The pressure giving a lattice parameter c of 7.7393 Å ± 0.0070 Å for Sn2Te6C (C222) is sought. Runs are made with r2SCAN in the unnamed plane-wave code. No settings other than 0, 1, 2 and 3 GPa can be run.

The first run is made at 1 GPa. Result: 7.7990 Å. Result so far: too high. It is known that pressure usually shortens the lattice parameters. Accordingly, 3 GPa was run next and gave 7.7250 Å. Since the target falls between the values at 1 GPa and 3 GPa, a run at 2 GPa follows. Result: 7.7578 Å. The target of 7.7393 Å is bracketed by the results for 2 GPa and 3 GPa, and these settings are neighbours, but both results are outside the tolerance. The search therefore ends without a setting. The closest result is 7.7250 Å, obtained with 3 GPa. A straight line between the two results gives about 2.6 GPa.